This search looks for the biaxial strain in the (001) plane that gives Ru3WO8 (Pmmm) a density of 7.923 g/cm³, with a tolerance of 0.009 g/cm³. All runs use PET-MAD-S 1.6 in UPET. The available settings are limited to -0.5, 0, +0.5 and +1 %.

Starting at -0.5 % gives a value of 8.040 g/cm³.
It is known that stretching a crystal usually lowers its density. The value so far being too high, +0.5 % was chosen next and gave 7.918 g/cm³.
The target is reached at +0.5 %, with 7.918 g/cm³. In total, two runs were needed.